We want to find, among 9 crystals that contain aluminium, one with a band gap of 0.625 eV, give or take 0.070 eV. Candidates are calculated one after another with PBE+D3(BJ) in CP2K. Earlier calculations provide the mean nearest-neighbour distance for every candidate, shown here.

<table>
<tr><th>candidate</th><th>mean nearest-neighbour distance (Å)</th></tr>
<tr><td>AlGa4In3Sb8 (Cm)</td><td>2.700</td></tr>
<tr><td>Al2AsN (P4/mmm)</td><td>2.362</td></tr>
<tr><td>Al5Sb4As (R3m)</td><td>2.602</td></tr>
<tr><td>MgAlInO4 (R3m)</td><td>1.948</td></tr>
<tr><td>Al3SbP2 (Imm2)</td><td>2.408</td></tr>
<tr><td>Al3In5As4P4 (Cm)</td><td>2.479</td></tr>
<tr><td>AlCuCl4 (P2/m)</td><td>2.352</td></tr>
<tr><td>Al2GaInP4 (P3m1)</td><td>2.384</td></tr>
<tr><td>AlP (NiAs type)</td><td>2.501</td></tr>
</table>

Earlier results for crystals that contain aluminium show that those with a larger mean nearest-neighbour distance mostly have a smaller band gap, which guides the choice. Starting with AlGa4In3Sb8, the result is 0.000 eV. Too low, then, so we look for a smaller mean nearest-neighbour distance and pick AlP (2.501 Å). The result is 0.000 eV. Since the value is too low, a crystal with a smaller mean nearest-neighbour distance comes next. That is AlCuCl4, at 2.352 Å, and it yields 1.657 eV. The linear estimate from the last two results is a mean nearest-neighbour distance of about 2.445 Å. The closest remaining candidate is Al3In5As4P4, at 2.479 Å, which gives 0.590 eV. This is the crystal in question, found after four runs.